## Adjusting biaxial strain in the (0001) plane to set the volume per atom of ZrSn3S8 (R-3m)

For ZrSn3S8 (R-3m), the biaxial strain in the (0001) plane giving a volume per atom of 23.58 Å³, within 0.04 Å³, was sought. The runs used r2SCAN in the unnamed plane-wave code. Runs were available for -0.75, 0, +0.75 and +1.5 %, and only for these.

The search began at 0 %, which gave 23.84 Å³.
The result up to this point was too high, and stretching a crystal usually gives it more volume. The search accordingly moved to −0.75 %, where the value was 23.56 Å³.
The search ended here, since the result was within the tolerance.
Interpolated between the runs, exactly 23.58 Å³ would have been reached at about −0.696 %.